### Which of the crystals that contain vanadium has the wanted band gap on the k-point mesh

Which of 12 crystals that contain vanadium has a band gap on the k-point mesh of 1.7 eV, within 0.1 eV? We calculate the band gap on the k-point mesh for one candidate at a time with PBE+U in VASP. A gap below 0.1 eV counts as zero.

Each candidate's formation energy, taken from earlier calculations:

```
candidate   structure  formation energy (eV/atom)
Na2VNiF7         Imma                       −2.94
V4AuO10          C2/m                       −2.05
BaCa2V6O12        P-6                       −2.76
VCrO2F2          C2/c                       −2.62
PrNbVO6            C2                       −3.15
CaVO3            Pnma                       −2.95
NaV6O15            Cm                       −2.33
VCoO2F4          P3_1                       −2.30
RbVW2O8          C2/m                       −2.27
CsBaVF7          Cmcm                       −3.41
CsK2V2F9     P6_3/mmc                       −3.17
NaV4Mn3O12        P-1                       −2.31
```

Earlier results on crystals that contain vanadium show formation energy and band gap on the k-point mesh moving in opposite directions in most cases. So a higher formation energy points to a smaller band gap on the k-point mesh.

Starting with CsBaVF7, we obtain 2.1 eV.

This lies above the target. We move to a higher formation energy and pick CsK2V2F9 (−3.17 eV/atom). It gives 2.3 eV.

The rule of thumb failed for CsK2V2F9. Its result is further from the target, so formation energy is not the whole story. The search continues. We need to come down, so we choose Na2VNiF7, whose formation energy is higher, at −2.94 eV/atom. This gives 2.5 eV.

With Na2VNiF7, the value moved away from the target. So the formation energy does not settle the result by itself. We keep searching. We need to come down, so we choose VCrO2F2, whose formation energy is higher, at −2.62 eV/atom. This gives 0.9 eV.

Assuming a straight line through the last two results, the target lies at a formation energy of about −2.78 eV/atom. We pick BaCa2V6O12, whose formation energy of −2.76 eV/atom is closest, and get 1.7 eV.

So this crystal is the one. The search took five runs.